### Screening of crystals of space group I-4m2 for a target band gap

Which of 11 crystals of space group I-4m2 has a band gap of 3.169 eV, within 0.100 eV, is determined by calculating the band gap for one candidate at a time with LDA in VASP. Values of mean nearest-neighbour distance from earlier calculations are available for all candidates. They are given below.

```json
[
  {"candidate": "NbAl2Ni", "mean nearest-neighbour distance (Å)": 2.6518},
  {"candidate": "Ga2InSb3", "mean nearest-neighbour distance (Å)": 2.6615},
  {"candidate": "PbBi2Te4", "mean nearest-neighbour distance (Å)": 3.0938},
  {"candidate": "Cd4HgSeS4", "mean nearest-neighbour distance (Å)": 2.5158},
  {"candidate": "Th2SiGeO8", "mean nearest-neighbour distance (Å)": 1.8026},
  {"candidate": "LaGa3Ag", "mean nearest-neighbour distance (Å)": 2.6517},
  {"candidate": "AlB2N3", "mean nearest-neighbour distance (Å)": 1.6350},
  {"candidate": "TaAl2Ni", "mean nearest-neighbour distance (Å)": 2.6517},
  {"candidate": "YSc2AlN4", "mean nearest-neighbour distance (Å)": 2.1600},
  {"candidate": "Zn3Cd2SeS4", "mean nearest-neighbour distance (Å)": 2.3769},
  {"candidate": "HfGeO4", "mean nearest-neighbour distance (Å)": 1.9132}
]
```

For crystals of space group I-4m2, earlier results indicate that the band gap is mostly smaller where the mean nearest-neighbour distance is larger. Candidates are chosen accordingly.

1. For Cd4HgSeS4, the first candidate, a band gap of 0.474 eV is obtained.
2. A smaller mean nearest-neighbour distance is sought because the last value is too low. The candidate Th2SiGeO8 (1.8026 Å) is taken and gives 4.411 eV.
3. A straight line through the last two results puts the target at a mean nearest-neighbour distance of about 2.0276 Å. Of the remaining candidates, HfGeO4 comes nearest (1.9132 Å) and gives 3.228 eV.

The crystal sought is thereby found, and no further candidates are examined.